The question addressed here is which strain along [0001] under uniaxial stress gives TaCrWC (P-3m1) a density of states near the Fermi level of 0.867 states/eV per atom, with a tolerance of 0.005 states/eV per atom. The answer is obtained from LDA calculations in Quantum ESPRESSO. Runs can be carried out at -2.4, -1.2, 0, +1.2 and +2.4 % only.

Starting at 0 %, the value obtained is 0.807 states/eV per atom. This is too low. Since a single run does not show in which direction to move, a second run is made at -2.4 %, giving 0.764 states/eV per atom. Fitting a straight line to the two most recent runs gives an estimate of about +3.3 %. The nearest setting that can be used is +2.4 %, where the result is 0.866 states/eV per atom. As this lies within the tolerance, the search terminates here.

The following table records every run described above, in the order of execution.

```
strain (%),DOS within 0.2 eV of the Fermi level (states/eV per atom)
0,0.807
-2.4,0.764
2.4,0.866
```